**Finding the biaxial strain in the (001) plane at which LaAlO3 (cubic perovskite) reaches a given density**

At which biaxial strain in the (001) plane does LaAlO3 (cubic perovskite) have a density of 6.58 g/cm³, within 0.02 g/cm³? The calculations below, done with r2SCAN in GPAW, answer this. The available settings for runs are -2, -1, 0, +1 and +2 %, and no others.

The first run, at 0 %, gives 6.50 g/cm³. The value so far is too low. Since stretching a crystal usually lowers its density, the next run was -2 %, which gave 6.67 g/cm³. A straight line through the last two runs reaches the target at about -0.9 %. The nearest available setting is -1 %, which gives 6.59 g/cm³. This meets the target of 6.58 g/cm³ within the tolerance, and the search stops after three runs.